Thickness of a film with (110) faces as a control on the net spin moment per atom of FePt (P4/mmm)

We ask at which thickness of a film with (110) faces the net spin moment per atom of FePt (P4/mmm) reaches 1.719 μB, within 0.004 μB, and answer this with calculations using PBEsol in VASP. Only the settings 5.7, 7.6, 9.5 and 11.4 Å enter the calculations, so the answer must come from among them.

At 9.5 Å, the first calculation yields 1.663 μB.

The value lies below the target. One run alone does not reveal the direction, so we try 7.6 Å next and obtain 1.676 μB.

The last step helps but does not reach the target. Moving on to 5.7 Å yields 1.721 μB.

The search ends at 5.7 Å, where 1.721 μB meets the target after three runs.